# Finding the thickness of a film with (11-20) faces that gives InAlN2 (P3m1) the wanted surface energy

Using PBEsol in VASP, we look for the thickness of a film with (11-20) faces at which InAlN2 (P3m1) reaches a surface energy of 1.47 J/m², allowing 0.01 J/m² either way. Only a fixed set of settings is available for runs, namely 5, 6.6, 8.3 and 9.9 Å.

The first run, at 5 Å, gives 1.67 J/m². With the first run at one end of the range and its value too high, the remaining choices all lie on one side. Running 8.3 Å gives 1.51 J/m². The last step went the right way but not far enough, so we go further, to 9.9 Å. It gives 1.47 J/m². This is close enough to the target of 1.47 J/m², which ends the search after three runs.

For reference, this is the full list of runs, oldest first:

| thickness (Å) | surface energy (J/m²) |
|---|---|
| 5 | 1.67 |
| 8.3 | 1.51 |
| 9.9 | 1.47 |